The net spin moment per atom as a criterion for choosing among crystals of four elements

This section searches 12 crystals of four elements for a net spin moment per atom of 0.64 μB, with a tolerance of 0.05 μB. The calculations use PBEsol in GPAW and proceed candidate by candidate.

The mean nearest-neighbour distance of each candidate has been calculated before. The table that follows reports these results.

```
candidate           mean nearest-neighbour distance (Å)
Ba2FeTeO6 (P4/mmm)                               2.2016
CoCu2SnSe4 (I-42m)                               2.3745
Cs2MnTlH6 (Fm-3m)                                2.0921
BaMnPF (P4/nmm)                                  2.4214
LaCoCuSi2 (I-4m2)                                2.5108
FeCoNiPd (P2/m)                                  2.5349
MnGa3Co3Pb (R3)                                  2.4354
MnFe2CoGe2 (P3m1)                                2.4171
CrIn2FeCu4 (R-3m)                                2.6080
Co3Si2SeS (R3m)                                  2.2197
CrCdFeCo (F-43m)                                 2.6063
K2CoAgF6 (Fm-3m)                                 2.1739
```

Among crystals of four elements, a larger mean nearest-neighbour distance has mostly gone with a larger net spin moment per atom in earlier results. The search uses this to choose among the candidates.

We begin with Co3Si2SeS, which gives 0.04 μB.

The next candidate, MnFe2CoGe2, has a larger mean nearest-neighbour distance of 2.4171 Å, since the last result was too low. It gives 0.67 μB.

The result falls within the tolerance around the target. This crystal is therefore the one looked for, found after two runs.